Among 14 crystals that contain aluminium, we searched for one with an effective electron mass of 0.263 mₑ to within 0.050 mₑ. Each candidate was calculated in turn with PBE as implemented in VASP. The table below lists the band gap of each candidate, taken from earlier calculations.

```
candidate           band gap (eV)
La3AlGa2O9 (P-3m1)            3.4
Ga3AlAs4 (P-43m)              0.5
Al4GaIn2As7 (Imm2)            0.5
TaNbAl2O8 (I-4)               3.0
CaAl2Ga2O7 (P-1)              3.2
BaAl2SnO6 (R3)                1.8
AlIn2BN4 (Pm)                 0.8
AlGaIn2N4 (I-42m)             0.7
Y2Sc3AlN6 (Cm)                0.3
Al3BiAs2O12 (C2)              1.8
AlGa3In2As5P (P1)             0.3
Al2Ga3As5 (I-4m2)             0.7
NaLiAl2O4 (Pc)                4.1
Al5SbAs2P2 (I-4m2)            1.0
```

In earlier results for crystals that contain aluminium, crystals whose band gap is larger mostly have a larger effective electron mass. We rely on this trend when selecting candidates.

1. The first candidate was Al3BiAs2O12, with an effective electron mass of 1.312 mₑ.
2. The last result exceeded the target. We therefore moved to a smaller band gap and calculated Y2Sc3AlN6 (0.3 eV), obtaining 0.243 mₑ.

It is therefore the crystal that was looked for. The search required two runs.